Our question concerns Mo2TeSe2S (Cm): for which pressure is its lattice parameter b equal to 3.254 Å, within a tolerance of 0.002 Å? We answer it by calculation, using VASP with PBE+D3(BJ). In the present case, a calculation can be run at 0, 1, 2 and 4 GPa only.

At 0 GPa, the calculated value is 3.296 Å. The current value is too high. From physics we expect the following: pressure usually shortens the lattice parameters. Following this, we continue with 1 GPa and obtain 3.285 Å. The last two runs define a straight line, which crosses the target at approximately 3.8 GPa. At the nearest available setting, 4 GPa, we obtain 3.253 Å. The result meets the target of 3.254 Å within the tolerance, and no further runs are needed.